### Which of the crystals of space group R-3m that contain nitrogen has the effective electron mass we want

We have 8 crystals of space group R-3m that contain nitrogen and want one whose effective electron mass is 0.39 mₑ, give or take 0.02 mₑ. We calculate the effective electron mass for one candidate after another with GLLB-SC in GPAW. The geometry comes from another method: we relax each crystal structure with r2SCAN before computing anything else.

We know the minimum direct gap of every candidate from earlier calculations. The table shows them.

| candidate | minimum direct gap (eV) |
|---|---|
| HfZnN2 | 4.13 |
| ZnCN2 | 4.81 |
| ZnSiN2 | 4.48 |
| Ge5SnN8 | 2.43 |
| ZnGeN2 | 2.08 |
| HfGe5N8 | 2.00 |
| CaGeN2 | 3.04 |
| NaTaN2 | 3.31 |

For crystals of space group R-3m that contain nitrogen, earlier results tell us something useful: when the minimum direct gap is larger, the effective electron mass is mostly larger too. So we let the minimum direct gap steer the search. The first candidate is HfZnN2, which gives 0.59 mₑ. The result is above the target, so we go for a smaller minimum direct gap. With CaGeN2, at 3.04 eV, we get 0.38 mₑ. That is the one we want, so we stop the search after two runs.